Adjustment of biaxial strain in the (111) plane to meet a longitudinal speed of sound specification for ZnO (zinc blende)

The task is to locate the biaxial strain in the (111) plane at which ZnO (zinc blende) reaches a longitudinal speed of sound of 5.93 km/s, with a tolerance of 0.01 km/s. Calculations were done with PBEsol in Quantum ESPRESSO 7.5. Only the following settings can be checked: -3, -2, -1 and 0 %.

The first run, at 0 %, gives 5.89 km/s. Run one was made at the end of the range and returned too low a value. That leaves settings on one side only. -1 % comes next and gives 5.93 km/s. Since this is within tolerance, the search ends after two runs.